The search looks for the strain along [1-100] under uniaxial stress that brings the volume per atom of ZrRuAs (P-62m) to 16.54 Å³ within 0.01 Å³, using PET-OMat-S calculations in UPET 0.3.1. Only the settings -2, -1, 0, +1 and +2 % are available for runs.

The search starts at 0 % with a result of 16.65 Å³. With the value too high, the search moves toward -2 % because stretching a crystal usually gives it more volume. That run gives 16.54 Å³. The result lies within the tolerance of the target, and the search stops after two runs.